## Finding the strain along [001] under uniaxial stress at which Si3Ge2SnN8 (Pm) reaches a target band gap

Calculations with HSE06@PBE in GPAW are used to determine the strain along [001] under uniaxial stress at which the band gap of Si3Ge2SnN8 (Pm) equals 3.62 eV, within a tolerance of 0.01 eV. Before the present calculations, all structures were relaxed with PBE. Each run must use one of the following settings: -2, -1, 0, +1 and +2 %.

We begin at 0 % and obtain 3.76 eV. This lies above the target. A second run at +1 % is needed to establish the direction, and it gives 3.70 eV.

The last two runs suggest, by a linear estimate, a setting of about +2.3 %. The closest one available is +2 %, and it yields 3.62 eV. Since this is within the tolerance, the search is complete.

A complete list of the runs, given in the order in which they were performed, appears in the table below.

```
strain (%)  band gap (eV)
0                    3.76
1                    3.70
2                    3.62
```